Using mBJ in VASP, I calculate the band gap of one candidate at a time, looking among 8 crystals of space group Pmn2_1 that contain oxygen for a value of 7.693 eV within 0.200 eV. I used structures that had already been relaxed with r2SCAN. Known values of the mean atomic mass for the candidates:

| candidate | mean atomic mass (u) |
|---|---|
| LuHO2 | 52.0 |
| CdBi2O6 | 69.6 |
| AlHO2 | 15.0 |
| YHO2 | 30.5 |
| InHO2 | 37.0 |
| CaBi2O6 | 61.6 |
| GaHO2 | 25.7 |
| Cu2HgSiO4 | 52.5 |

I rely on a trend from earlier results for crystals of space group Pmn2_1 that contain oxygen: those whose mean atomic mass is higher mostly have a band gap that is smaller.

The first candidate is CaBi2O6, and its band gap comes out as 1.012 eV. Below the target, so the next candidate should have a lower mean atomic mass. AlHO2, at 15.0 u, gives 7.713 eV. That puts it within the tolerance of the target, so this is the crystal sought, found after two runs.